Goal: which of 10 crystals that contain aluminium has a density of 4.4 g/cm³, within 0.1 g/cm³? Density calculated one candidate at a time, with PET-MAD-S 1.6 in UPET 0.3.1. Mean atomic mass is already known for every candidate. Listed below.

```
candidate     structure  mean atomic mass (u)
AlInTe2            R-3m                  99.3
Al2O3            I4/mmm                  20.4
Al6Ag               R-3                  38.5
AlGa2InSbAs3         Pm                  78.5
TiAl2N3            Cmcm                  24.0
Li6AlPb5           P3m1                  92.1
ScAl2GaN4           R3m                  28.1
Ti2AlAg            P3m1                  57.6
Al3In             P-6m2                  48.9
Al6InSb5As2        Imm2                  74.0
```

For crystals that contain aluminium, a higher mean atomic mass mostly goes with a higher density. That is from earlier results. We use it to pick the next candidate.

TiAl2N3 first. Result: 3.9 g/cm³. Under target, so higher mean atomic mass next. Candidate Al6Ag, mean atomic mass 38.5 u. Result: 4.0 g/cm³. Linear estimate for mean atomic mass: 96.5 u. AlInTe2 is closest among those left, with 99.3 u. Value 5.8 g/cm³. Linear estimate: mean atomic mass near 52.0 u. Nearest remaining candidate is Al3In, at 48.9 u. Got 4.4 g/cm³. The crystal we looked for is found. The search ends.